At what strain along [1-100] under uniaxial stress does the uniaxial stress of Sb2Te3 (R-3m) reach 0.3 GPa, to within 0.1 GPa? This question is addressed here by calculations with MACE-MPA-0+D3(BJ) in MACE 0.3.16. The set of settings at which calculations were possible is limited to -1.6, -0.8, +0.8 and +1.6 %.

The first calculation, at -1.6 %, gives -0.6 GPa. Given that the present result is too low, and given that more stretching needs more tensile stress, the appropriate next setting is -0.8 %. It gives -0.3 GPa.

A straight line through the last two results reaches the target at about +0.80 %. The nearest available setting is +0.8 %, which gives 0.3 GPa. This value meets the target of 0.3 GPa within the tolerance, so no further runs are required.